# Tuning the surface energy of NiCu (R-3m) by thickness of a film with (11-20) faces

The thickness of a film with (11-20) faces giving a surface energy of 1.639 J/m² ± 0.007 J/m² for NiCu (R-3m) is sought. Runs are made with CHGNet 0.3.0 in the chgnet package. No settings other than 3.7, 4.9, 6.2 and 7.4 Å can be run.

Run 1, at 3.7 Å: 1.716 J/m². Since the first run, at the outermost setting, came out too high, the search is confined to the settings on one side of it. The next run, at 4.9 Å, gave 1.639 J/m². This meets the target of 1.639 J/m² within the tolerance. No further runs were made.